**Which biaxial strain in the (0001) plane puts the volume per atom of CuAu2 (P-3m1) where we want it**

The question is at which biaxial strain in the (0001) plane the volume per atom of CuAu2 (P-3m1) reaches 15.8 Å³, within 0.1 Å³. I answered it with PBE+D3(BJ) calculations in CP2K 2026.2. The choice is limited to -0.75, 0, +0.75 and +1.5 %, so any answer has to be one of those.

Starting at 0 %, the run gives 15.5 Å³.

At this point the result is too low. The physics helps here: stretching a crystal usually gives it more volume. So +0.75 % is the sensible next step, and it returns 15.6 Å³.

Right direction, not far enough yet. The run at +1.5 % gives 15.8 Å³.

The result is within the tolerance around the target, which ends the search after three runs.